Here we search among 11 crystals of space group Cmmm that contain antimony for a mean nearest-neighbour distance of 3.0735 Å. A result within 0.0400 Å counts as a match. We calculate the candidates one after another with PET-OMat-S in UPET 0.3.1.

To guide the search, we can use the mean atomic mass, which is known for all candidates. Here it is:

| candidate | mean atomic mass (u) |
|---|---|
| BaSb2 | 127 |
| BiSbO4 | 66 |
| Ce2GaSb4As | 114 |
| BiSbTe2O2 | 103 |
| BiSbN2Cl2 | 72 |
| AlSbSe2O2 | 56 |
| Al4Sb3N | 61 |
| Al4Sb3As | 69 |
| Al4SbAs2P | 51 |
| In4SbAs2P | 95 |
| Sb3O7F | 45 |

Let us use what is already known about crystals of space group Cmmm that contain antimony. For these crystals, earlier results show that a higher mean atomic mass mostly comes with a larger mean nearest-neighbour distance, and this helps us decide which candidate to try.

We begin the search with BiSbN2Cl2. The result is 2.3628 Å. Since the value is too low, a crystal with a higher mean atomic mass is chosen next. This is Ce2GaSb4As, with 114 u, and it gives 3.1386 Å. The last two results define a straight line, and that line meets the target at a mean atomic mass of about 110 u. Of the remaining candidates, BiSbTe2O2, with 103 u, is the best match. It gives 2.4701 Å. The search has now run its course without finding the crystal it was looking for. Based on the results and the rule we followed, the mean atomic mass of that crystal should lie between 103 u and 114 u. The remaining candidates all lie outside this range. For reference, the closest result was that of Ce2GaSb4As, at 3.1386 Å.